The question was which of 10 films that contain oxygen comes to an ionisation energy of 9.4 eV, within 0.1 eV. I calculated the ionisation energy one candidate at a time with r2SCAN+D3(BJ) in the unnamed plane-wave code.

The table below lists the band gap of each candidate, taken from earlier calculations.

| candidate | crystal structure | film | band gap (eV) |
|---|---|---|---|
| BeO(101) | P4_2/mnm | 11.6 Å | 6.28 |
| ZnAlInO4(11-20) | R3m | 4.9 Å | 1.77 |
| SnO2(110) | rutile | 10.2 Å | 1.34 |
| SrO2(100) | Cmcm | 10.3 Å | 3.02 |
| Li2VO2F(110) | C2/m | 7.9 Å | 0.65 |
| ScZrTaO6(100) | P4_2nm | 4.8 Å | 4.43 |
| Ba3MoO6(010) | C2/m | 6.0 Å | 2.92 |
| CO2(001) | P4_12_12 | 12.7 Å | 6.31 |
| ScGaCu2O4(11-20) | P-3m1 | 4.6 Å | 1.07 |
| LaScO3(100) | Pnma | 8.6 Å | 4.06 |

For films that contain oxygen, earlier results show the band gap and ionisation energy mostly rise together: where the band gap is larger, the ionisation energy is mostly higher as well. That guided the choice.

1. My first choice was SnO2(110), and its ionisation energy turned out to be 7.6 eV.
2. The value fell short, so I went on to Ba3MoO6(010), whose band gap of 2.92 eV is larger. It came out at 4.3 eV.
3. The rule of thumb failed for Ba3MoO6(010), whose result lay further from the target, so the band gap alone does not settle it. The search continued from that point. To bring the value up, the next candidate needed a larger band gap, so I took CO2(001) (6.31 eV), which gave 9.4 eV.

This is therefore the crystal the search was meant to find, reached after three runs.